### Matching a required density of states near the Fermi level within crystals that contain silicon

Among 9 crystals that contain silicon, a crystal with a density of states near the Fermi level of 0.098 states/eV per atom (tolerance 0.010 states/eV per atom) is sought. Candidates are calculated one after the other with LDA using GPAW. Structural relaxation was carried out in advance with r2SCAN+D3(BJ).

The following table gives the mean atomic mass, already known, for every candidate.

| candidate | structure | mean atomic mass (u) |
|---|---|---|
| SiS | Cmc2_1 | 30 |
| ZnSiN2 | P-6m2 | 30 |
| SiGeSb2Cl2 | Pmm2 | 69 |
| TiSiP2I2 | Pm | 65 |
| SiAs2C | Pmn2_1 | 47 |
| SiGeP2Cl2 | Pmm2 | 39 |
| SiTe2 | CdI2 type | 94 |
| Zn3SiSe | P3m1 | 61 |
| SiP2C | Pmn2_1 | 26 |

Among crystals that contain silicon, those with a higher mean atomic mass have mostly been found to have a higher density of states near the Fermi level as well. The choice is guided accordingly. For SiTe2, the first candidate, a density of states near the Fermi level of 0.480 states/eV per atom is calculated. Too high a value calls for a lower mean atomic mass, and SiGeP2Cl2, with 39 u, is calculated next, yielding 0.333 states/eV per atom. Since the result is too high, a lower mean atomic mass is required. The candidate SiP2C (26 u) gives 0.090 states/eV per atom. This crystal is accordingly taken as the one that was looked for, and no further crystals are examined.